We search 10 crystals that contain titanium for a formation energy of −2.60 eV/atom within 0.10 eV/atom, running r2SCAN+rVV10 in the unnamed code for one candidate after another.

For each candidate, the mean nearest-neighbour distance is already known from previous calculations:

\begin{tabular}{lr}
\hline
candidate & mean nearest-neighbour distance (Å) \\
\hline
CaTi2PbSO5 (Amm2) & 2.01 \\
SrLaTi2O6 (I-42m) & 2.09 \\
Sr2HfTiO6 (P4/mmm) & 2.14 \\
Ti2AlMo (Heusler) & 2.74 \\
TiAlNiCu (F-43m) & 2.55 \\
TiMoTe4 (P-6m2) & 2.75 \\
TiSnO3 (cubic perovskite) & 2.11 \\
Ti5Ta (P-62m) & 2.88 \\
Ti3Cu7Mo3 (R3m) & 2.50 \\
TiNbSi (P-62m) & 2.57 \\
\hline
\end{tabular}

In earlier results for crystals that contain titanium, the formation energy is mostly higher where the mean nearest-neighbour distance is larger. The search relies on this within these crystals.

First, SrLaTi2O6 is calculated, giving a formation energy of −3.60 eV/atom. The value falls short. Ti3Cu7Mo3, with a larger mean nearest-neighbour distance of 2.50 Å, is tried next and gives 0.06 eV/atom. Joining the last two results by a straight line gives a mean nearest-neighbour distance of about 2.20 Å. Sr2HfTiO6, with 2.14 Å, is nearest among those left and yields −3.59 eV/atom. The search was aimed at −2.60 eV/atom and is now closed without a result. Going by the results and the rule used to pick candidates, the mean nearest-neighbour distance should lie between 2.14 Å and 2.50 Å. No untried candidate sits in that interval. The best approach came from Sr2HfTiO6, with −3.59 eV/atom.